# A crystal with a chosen gap between filled and empty levels among nitrogen-doped crystals that contain phosphorus

Here is how I searched the 10 nitrogen-doped crystals that contain phosphorus for one with a gap between filled and empty levels of 0.672 eV, to within 0.040 eV. Each gap between filled and empty levels was calculated separately with PBE in the unnamed code. From earlier calculations, the distance to the site's neighbours of each candidate is already known, as the table below shows.

<table>
<tr><th>candidate</th><th>crystal structure</th><th>defect</th><th>mean distance to neighbours (Å)</th></tr>
<tr><td>Al4SbAs2P</td><td>P-42m</td><td>N-doped, cell of 64 atoms</td><td>2.0360</td></tr>
<tr><td>Ga3As2P</td><td>Cm</td><td>N-doped, cell of 36 atoms</td><td>2.0866</td></tr>
<tr><td>GaAlP2</td><td>R3m</td><td>N-doped, cell of 28 atoms</td><td>1.9744</td></tr>
<tr><td>AlGa2In3P6</td><td>Cm</td><td>N-doped, cell of 36 atoms</td><td>2.1975</td></tr>
<tr><td>SnP2O7</td><td>P-1</td><td>N-doped, cell of 40 atoms</td><td>1.6253</td></tr>
<tr><td>Al2P3H3O9</td><td>P6_3/m</td><td>N-doped, cell of 34 atoms</td><td>1.6109</td></tr>
<tr><td>LaPO4</td><td>I4_1/amd</td><td>N-doped, cell of 36 atoms</td><td>1.6395</td></tr>
<tr><td>In2PO5</td><td>P-1</td><td>N-doped, cell of 32 atoms</td><td>1.6071</td></tr>
<tr><td>Ca4P2O</td><td>I4/mmm</td><td>N-doped, cell of 35 atoms</td><td>2.2661</td></tr>
<tr><td>Ga5InP6</td><td>Cm</td><td>N-doped, cell of 24 atoms</td><td>2.1414</td></tr>
</table>

In earlier results for nitrogen-doped crystals that contain phosphorus, the ones with a larger distance to the site's neighbours mostly have a smaller gap between filled and empty levels, so I picked candidates with that in mind. For N-doped Ga5InP6, the first one I calculated, the result was 0.050 eV. The value fell short, so I went on to N-doped SnP2O7, whose distance to the site's neighbours of 1.6253 Å is smaller. It came out at 1.039 eV. Since the result was above the target, I moved to N-doped GaAlP2, with a larger distance to the site's neighbours of 1.9744 Å, and got 0.659 eV. That matches 0.672 eV, so this crystal is the one the search was after.